The aim is to establish, by PBEsol calculations in VASP, the strain along [110] under uniaxial stress at which the transverse strain of AlNi (CsCl type) equals -0.43 % to within 0.05 %. Runs are limited to -2, -1, +1 and +2 %, and no intermediate settings are available.

A first calculation at +1 % yields -0.23 %. The result stands too high, and a crystal that is stretched in one direction usually shrinks across it. On that basis +2 % is chosen next and gives -0.46 %. That is close enough to the target, and the search stops at this point. Interpolation between the runs suggests that -0.43 % exactly corresponds to about +1.87 %.